To find a crystal with a substitution energy of -0.9 eV (within 0.1 eV) among 11 gold-doped crystals that contain silver, I ran MACE-MPA-0 calculations in MACE 0.3.16, one candidate after another.

For each candidate, the distance to the site's neighbours is known from earlier work, and I've listed it below.

| candidate | crystal structure | defect | mean distance to neighbours (Å) |
|---|---|---|---|
| AgPd2Sn | P4/mmm | Au-doped, cell of 32 atoms | 2.902 |
| ZnCuAgSnTe4 | I-4 | Au-doped, cell of 40 atoms | 2.747 |
| AlAg | P3m1 | Au-doped, cell of 32 atoms | 2.947 |
| Ca3Ag3SbAs2 | P-62m | Au-doped, cell of 54 atoms | 3.195 |
| Ag3Pt | Cu3Au type | Au-doped, cell of 32 atoms | 2.922 |
| Ag | fcc | Au-doped, cell of 27 atoms | 2.943 |
| In2Ag | I4/mcm | Au-doped, cell of 24 atoms | 2.970 |
| Al4Ag3 | I4/mmm | Au-doped, cell of 35 atoms | 2.938 |
| ScAg | CsCl type | Au-doped, cell of 32 atoms | 2.952 |
| LaAgPbSb | P4/nmm | Au-doped, cell of 32 atoms | 3.241 |
| Zr2Ag | I4/mmm | Au-doped, cell of 27 atoms | 3.113 |

I chose candidates with one trend in mind: in earlier results for gold-doped crystals that contain silver, those with a larger distance to the site's neighbours tend to have a lower substitution energy.

The first candidate was Au-doped Ag3Pt, with a substitution energy of -0.2 eV. Too high, so I moved to a crystal with a larger distance to the site's neighbours, namely Au-doped Zr2Ag (3.113 Å), which gave -0.9 eV. This crystal fits the target, so no further candidates needed checking.